Calculations with PBEsol in Quantum ESPRESSO were made for one candidate after another, to find among 11 crystals of space group Imma one with a formation energy of -0.928 eV/atom within 0.090 eV/atom.

The mean atomic mass was already known for every candidate, as listed below.

| candidate | mean atomic mass (u) |
|---|---|
| Zr4SiC | 67.5 |
| Hf4SiC | 125.7 |
| FePtB2 | 68.1 |
| TiTaAl4 | 56.1 |
| TaRu | 141.0 |
| Ti4SiC | 38.6 |
| AlGaO3 | 28.9 |
| ZrHfC2 | 73.4 |
| CsSnI2Br | 117.1 |
| LiTiCrO4 | 24.4 |
| MgVCrO4 | 27.3 |

Earlier results for crystals of space group Imma had shown that those with a higher mean atomic mass mostly had a higher formation energy. This guided the choice of candidates. The search started with MgVCrO4, for which the result was -2.361 eV/atom. The value lay below the target. ZrHfC2, with a higher mean atomic mass of 73.4 u, was calculated next and gave -0.976 eV/atom. This was the crystal that had been looked for, and the search ended.